The question is which biaxial strain in the (001) plane brings the density of BaCoCuAs2 (I-4m2) to 6.528 g/cm³, within 0.008 g/cm³. Calculations with MACE-MPA-0 in MACE 0.3.16 answer it. The set of possible settings is limited to -3, -2, -1 and 0 %.

Run one is at -1 %. It gives 6.546 g/cm³. So far the result is too high. Since stretching a crystal usually lowers its density, the next setting is 0 %. It gave 6.506 g/cm³. The results for -1 % and 0 % straddle 6.528 g/cm³. These settings are neighbours. Neither result is close enough. -1 % gives the nearest value, 6.546 g/cm³. A straight line between the two results meets the target near -0.5 %.